For HfTaNb2C4 (Cmmm), which pressure gives a lattice parameter b of 9.0148 Å, within 0.0020 Å? We answer this with calculations in VASP 6.6.1, using r2SCAN. Calculations can be run only at the following settings: 0, 1.5, 3 and 4.5 GPa.

The first run, at 0 GPa, gives 9.0302 Å. The value so far is too high. Since pressure usually shortens the lattice parameters, the next setting to try is 1.5 GPa, which gives 9.0154 Å. The result falls within the tolerance, so no further runs are needed. In all, two runs were made.